## Searching among sodium-doped crystals for a target change in volume per atom

Among 15 sodium-doped crystals, one is sought with a change in volume per atom of 0.906 %, within 0.100 %. Since each change in volume per atom must be calculated with r2SCAN in the unnamed plane-wave code, the candidates are taken one by one. The following table gives the distance to the site's neighbours of the candidates, as obtained in earlier calculations.

| candidate | crystal structure | defect | mean distance to neighbours (Å) |
|---|---|---|---|
| BaCuSi2P3 | P2_1/m | Na-doped, cell of 42 atoms | 3.368 |
| TiO2 | I4_1/amd | Na-doped, cell of 54 atoms | 2.282 |
| HfW2 | cubic Laves | Na-doped, cell of 24 atoms | 3.192 |
| CaMgZn4As4 | P2/m | Na-doped, cell of 40 atoms | 2.976 |
| Ta2O5 | C2/c | Na-doped, cell of 28 atoms | 2.247 |
| LiOsO3 | R-3c | Na-doped, cell of 40 atoms | 2.127 |
| Zr2HfTiSi4 | Pm | Na-doped, cell of 32 atoms | 2.756 |
| ZrHf3C4 | Pmmm | Na-doped, cell of 32 atoms | 2.439 |
| CaO | I4/mmm | Na-doped, +3% biaxial strain in the (001) plane, cell of 32 atoms | 2.535 |
| HfC | rock salt | Na-doped, cell of 32 atoms | 2.434 |
| K2NbSbO6 | Pmm2 | Na-doped, cell of 40 atoms | 2.789 |
| Ir | fcc | Na-doped, cell of 27 atoms | 2.729 |
| ZrHfSn | P-62m | Na-doped, cell of 27 atoms | 2.816 |
| AlN | wurtzite | Na-doped, cell of 48 atoms | 2.196 |
| MgSe | wurtzite | Na-doped, cell of 36 atoms | 2.799 |

For sodium-doped crystals, earlier results indicate that a larger distance to the site's neighbours mostly goes with a smaller change in volume per atom, and the choice of candidates is guided by this.

For Na-doped BaCuSi2P3, taken first, the result is -1.336 %.

This is too low, so a crystal with a smaller distance to the site's neighbours is chosen next: Na-doped K2NbSbO6, with a distance to the site's neighbours of 2.789 Å. It gives -0.523 %.

Since the value lies below the target, Na-doped ZrHf3C4 follows, with its smaller distance to the site's neighbours of 2.439 Å. It yields 0.434 %.

From the last two results, a linear estimate places the target near a distance to the site's neighbours of 2.266 Å. Na-doped TiO2, with 2.282 Å, is the nearest candidate left and gives 3.088 %.

The last two results indicate, by a linear estimate, a distance to the site's neighbours of roughly 2.411 Å. Among those left, Na-doped HfC with 2.434 Å is nearest, and its result is 0.691 %.

The rule guiding the search and the values computed so far both point to a distance to the site's neighbours from 2.282 Å to 2.434 Å. Every candidate not yet tried lies outside this interval. The search therefore ends after five runs, with Na-doped HfC closest at 0.691 %.